## Locating a wanted formation energy among crystals of four elements

Among 9 crystals of four elements, one with a formation energy of −0.2588 eV/atom within 0.0500 eV/atom is the goal. We compute the formation energy candidate by candidate with MACE-MPA-0 in MACE 0.3.16. The table below collects the mean nearest-neighbour distance of every candidate, taken from earlier calculations.

| candidate | mean nearest-neighbour distance (Å) |
|---|---|
| ZrPtSi2Ge2 (C2) | 2.642 |
| CrMoCN (P3m1) | 2.079 |
| Al3AsPN (Cm) | 2.116 |
| LiGaIr4O8 (F-43m) | 2.001 |
| AlGa4As4P (I-4m2) | 2.455 |
| TiAg2PbO4 (I-4m2) | 2.151 |
| K2TaAsO6 (Fm-3m) | 2.074 |
| AlAuSeO (P4/nmm) | 2.261 |
| BaReBiSb (I4/mmm) | 3.033 |

Earlier results for crystals of four elements show that those with a larger mean nearest-neighbour distance mostly have a higher formation energy, and this guides the choice of the next candidate. The first candidate is K2TaAsO6, and its formation energy is −2.1022 eV/atom. Too low, so we pick a crystal with a larger mean nearest-neighbour distance. The choice is BaReBiSb, at 3.033 Å, which gives −0.0095 eV/atom. To bring the result down, the next candidate is ZrPtSi2Ge2, whose mean nearest-neighbour distance of 2.642 Å is smaller. It gives −0.2353 eV/atom. This crystal fits the target of −0.2588 eV/atom, and the search concludes after three runs in total.